Strain along [111] under uniaxial stress as a control on the density of HfRu (CsCl type)

We ask at which strain along [111] under uniaxial stress the density of HfRu (CsCl type) reaches 13.35 g/cm³, within 0.01 g/cm³, and answer this with calculations using LAK in VASP. We restrict the runs to -1.5, 0, +1.5 and +3 %, and no intermediate settings are computed.

Starting at +3 %, we find 13.20 g/cm³. The value so far is too low. Since stretching a crystal usually lowers its density, the search moves to +1.5 %, which gives 13.28 g/cm³.

A straight line through the last two runs reaches the target at about +0.2 %. The nearest available setting is 0 %, and it gives 13.35 g/cm³. With this result inside the tolerance, the search concludes.